The task is to find the biaxial strain in the (001) plane at which the volume per atom of BaMnGe (P4/nmm) reaches 29.535 Å³, within 0.020 Å³. This is determined by calculations with PBE in VASP. Only the settings -2.4, -1.6, -0.8 and 0 % can be run.

The search starts at -1.6 %, with a result of 29.354 Å³.

The last value is too low. Because stretching a crystal usually gives it more volume, the search moves to -0.8 %. The result there is 29.478 Å³.

The result moved toward the target without reaching it, so the setting is taken further to 0 %, giving 29.577 Å³.

The search ends without a match. Between the adjacent settings -0.8 % and 0 % the result crosses the target of 29.535 Å³, yet both results lie outside the tolerance. Best result: 29.577 Å³, at 0 %. Estimated setting for 29.535 Å³ by linear interpolation: about -0.34 %.